Target: an in-plane stress of −1.518 GPa for TmYAg2 (Heusler), within 0.200 GPa. The setting varied is biaxial strain in the (111) plane, and the in-plane stress is calculated with MACE-MPA-0 using MACE 0.3.16. Only the following settings can be checked: -1.5, -0.75, +0.75 and +1.5 %.

At −0.75 %, the starting point, the result is −0.956 GPa. At this stage the value is too high. Given that more stretching needs more tensile stress, −1.5 % is the setting to try. It returns −1.989 GPa. The search ends without a match. The target of −1.518 GPa lies between the results for −1.5 % and −0.75 %, two neighbouring settings, but neither is within tolerance. The closest is −1.5 %, with −1.989 GPa. A straight line between the two results reaches the target at about −1.16 %.